On the pressure required for a given volume per atom of AlGaO3 (Cm)

The task is to find the pressure at which the volume per atom of AlGaO3 (Cm) reaches 9.99 Å³, within 0.07 Å³. This is answered by calculations with PBE in VASP. The settings for which runs can be made are limited to 0, 5, 10 and 20 GPa. Values between or beyond these cannot be calculated.

A first run is made at 0 GPa. It gives 10.32 Å³. The result so far is too high, and since pressure lowers the volume per atom, the setting 10 GPa is the appropriate next step. It gives 9.78 Å³. Taking the last two runs and assuming a straight line, the target is expected near 6.1 GPa. The nearest possible setting is 5 GPa, and it gives 10.03 Å³. The target is thus met within the tolerance, and the search concludes after three runs.